The aim was to find the strain along [100] under uniaxial stress that brings the density of ZrTiPb2O6 (P4mm) to 7.276 g/cm³, within a tolerance of 0.010 g/cm³, on the basis of MACE-MPA-0 calculations carried out in MACE. Runs can be carried out only at -1, 0, +1 and +2 %, with no intermediate settings.

At +1 %, the initial run returns 7.555 g/cm³.

The result lies above the target. Because the direction of change is not yet known, a second run at +2 % was performed, which gives 7.559 g/cm³.

The direction proved wrong, so we continued at 0 %, on the opposite side, where the result is 7.537 g/cm³.

The value approaches the target but does not yet reach it. Going further, to −1 %, gives 7.273 g/cm³.

This agrees with the target of 7.276 g/cm³ within the tolerance, and the search therefore ends here.

By interpolating between the calculated points, we estimate that exactly 7.276 g/cm³ is reached near −0.99 %.